**The biaxial strain in the (11-20) plane that gives BP (wurtzite) a chosen maximum zone-centre phonon frequency without LO shift**

The target is a maximum zone-centre phonon frequency without LO shift of 783 cm⁻¹ for BP (wurtzite), within 1 cm⁻¹. The setting to vary is biaxial strain in the (11-20) plane. Each run uses GFN1-xTB in tblite. The settings at which a calculation may be performed are restricted to 0, +0.75, +1.5 and +2.25 %.

A first calculation at 0 % gives 789 cm⁻¹. The first run used a setting at one end of the range. Its result was too high. Only settings on one side remain. The next run uses +0.75 %. It gives 783 cm⁻¹. This result is within the tolerance. In total the search used two runs.